**Strain along [100] under uniaxial stress needed for a chosen volume per atom in TiS3 (P2_1/m)**

Goal: find the strain along [100] under uniaxial stress that gives TiS3 (P2_1/m) a volume per atom of 17.44 Å³, to within 0.03 Å³. Each run is a PBE+D3(BJ) calculation in the unnamed plane-wave code. We can only run the calculations at -2.4, -1.2, 0, +1.2 and +2.4 %.

Starting at 0 % yields 17.81 Å³. The value so far is too high. Since stretching a crystal usually gives it more volume, the next setting is -2.4 %. It gives 17.45 Å³. The value is close enough. The search ends after two runs.